Volume per atom of Li2In3Sn2Pb (Pmmm) as a function of biaxial strain in the (001) plane

The question is at which biaxial strain in the (001) plane the volume per atom of Li2In3Sn2Pb (Pmmm) reaches 25.70 Å³, within 0.02 Å³. We answer it with PW91 calculations in SIESTA 5.4.2. Only the settings -0.75, 0, +0.75 and +1.5 % can be used here, so any value in between has to be judged from these runs.

A first calculation at 0 % returns 25.57 Å³. The current value is too low, and stretching a crystal usually gives it more volume. This points to +0.75 % as the next setting. The run gives 25.64 Å³. From a linear estimate through the last two points, the target should be reached at roughly +1.39 %. Running at the nearest setting, +1.5 %, gives 25.74 Å³. No setting meets the tolerance. The target of 25.70 Å³ lies between the results for +0.75 % and +1.5 %, which are neighbours among the available settings, but neither is close enough. The closest is +1.5 %, at 25.74 Å³. A straight line between the two results reaches the target at about +1.20 %.